**Searching crystals that contain nitrogen for a given minimum direct gap**

Problem: find a crystal among 8 crystals that contain nitrogen with a minimum direct gap of 3.181 eV, within 0.050 eV. Method: calculate the minimum direct gap with BLYP in SIESTA, candidate by candidate. The structures used here come from an earlier relaxation with PBE.

For all candidates, the mean atomic mass is known in advance:

```
candidate   structure  mean atomic mass (u)
Y3Sc2Al2N7        R3m                  36.3
ScAlN2           P3m1                  25.0
ScIn2BN4           Pm                  42.7
ScGaN2           P3m1                  35.7
ScInN2           P3m1                  46.9
In3B5N8            C2                  31.9
AlGaIn3N5         R3m                  51.1
Zr3Ge3N8           R3                  43.1
```

Earlier results for crystals that contain nitrogen show that those with a higher mean atomic mass mostly have a smaller minimum direct gap. This guides the choice.

The first candidate is In3B5N8, with a minimum direct gap of 2.280 eV. The result is below the target. We therefore turn to a crystal with a lower mean atomic mass, namely ScAlN2 (25.0 u), and obtain 3.183 eV. The search is therefore complete after two runs, and this crystal is the answer.